The shortest interatomic distance of IrO2 (Pa-3) as a function of the pressure

At which pressure does the shortest interatomic distance of IrO2 (Pa-3) reach 1.994 Å, within 0.001 Å? We answer this with a series of PBEsol calculations in the unnamed plane-wave code. Only the settings -2, -1, 0, 0.3, 0.7, 1.5, 3, 5, 7.5 and 10 GPa were available for the calculations, and any answer must be drawn from them.

The search opens with a run at 10 GPa, which gives 1.972 Å. The value so far was too low. Because pressure usually brings the atoms closer together, the next run used 1.5 GPa, which gave 1.987 Å. A linear estimate from the last two runs points to about -2.47 GPa, so we run at -2 GPa, the closest available setting, and obtain 1.994 Å. That is close enough to the target of 1.994 Å, and the search is complete after three runs.